We determine the biaxial strain in the (0001) plane at which the in-plane stress of NbN (NiAs type) reaches -20.9 GPa to within 2.0 GPa, using r2SCAN calculations performed with the unnamed code. In the present work, only the settings -2.4, -1.2, +1.2 and +2.4 % were accessible to calculation.

The search starts at +2.4 % and returns 16.6 GPa.

The current value is too high. As more stretching needs more tensile stress, the appropriate next setting is -1.2 %, for which the calculation returned -9.6 GPa.

From a linear estimate through the last two points, the target is expected near -2.8 %. We therefore run at -2.4 %, the closest available setting, and obtain -20.0 GPa.

The result agrees with the target of -20.9 GPa within the tolerance, which concludes the search.